## Which of the crystals that contain hafnium has the wanted mean nearest-neighbour distance

The question is which of 11 crystals that contain hafnium has a mean nearest-neighbour distance of 2.6067 Å, within 0.0300 Å. The mean nearest-neighbour distance is calculated with PET-OMAD-S in UPET, one candidate at a time. Each candidate's mean atomic mass is known beforehand and listed here.

\begin{tabular}{lrr}
\hline
candidate & structure & mean atomic mass (u) \\
\hline
Hf3SiO8 & Pmmm & 57.63 \\
HfNiRuSi2 & I-4m2 & 78.88 \\
Hf3BC2 & I4/mmm & 95.05 \\
HfMoAs4 & Cm & 95.69 \\
HfSi2SnO8 & P2 & 40.11 \\
HfTi4N5 & R-3m & 44.00 \\
HfInCu2 & Heusler & 105.10 \\
HfTi7N4 & Imm2 & 47.47 \\
HfTaCN & R3m & 96.36 \\
Hf2SiGe3 & C2 & 100.49 \\
HfTi3Si4 & Pmm2 & 54.30 \\
\hline
\end{tabular}

Earlier results for crystals that contain hafnium point to a rule that holds for most of them: a higher mean atomic mass goes with a larger mean nearest-neighbour distance. The candidates were picked on that basis. I started with HfSi2SnO8. Its mean nearest-neighbour distance comes out as 1.8288 Å. Too low. I moved to a higher mean atomic mass with HfInCu2 (105.10 u), which gives 2.7356 Å. The last two results give a linear estimate of about 95.86 u for the mean atomic mass. Among the remaining candidates, HfMoAs4 is nearest at 95.69 u. It gives 2.5969 Å. This crystal is the one being sought, so the search ends after three runs.